The aim is to find the biaxial strain in the (100) plane at which NbAlO4 (C2/m) has a density of 4.17 g/cm³, within 0.01 g/cm³. The runs were made with PET-OMAD-S in UPET. Only the settings 0, +1.5, +3 and +4.5 % are available for runs.

The result of the first run, at 0 %, is 4.32 g/cm³. Here the value is too high, and stretching a crystal usually lowers its density. This points to +1.5 % as the next setting, which yields 4.25 g/cm³. Drawing a straight line through the two latest points puts the target at roughly +3.2 %. At +3 %, the nearest available setting, the result is 4.18 g/cm³. This is close enough to the target to fall within the tolerance, and the search finishes with three runs.